**How to set the strain along [110] under uniaxial stress so that ZrHfN2 (P4/mmm) reaches a chosen density**

At what strain along [110] under uniaxial stress does ZrHfN2 (P4/mmm) reach a density of 10.035 g/cm³, to within 0.005 g/cm³? Calculations with BLYP in SIESTA can settle this. Only the following settings are available for the runs: -1.5, -1, -0.5 and 0 %.

The first run, at −1.5 %, gives 10.067 g/cm³.

At this point the result is too high. The physics helps here: stretching a crystal usually lowers its density. So −1 % is the sensible next step, and it returns 10.036 g/cm³. The result is within the tolerance around the target, which ends the search after two runs.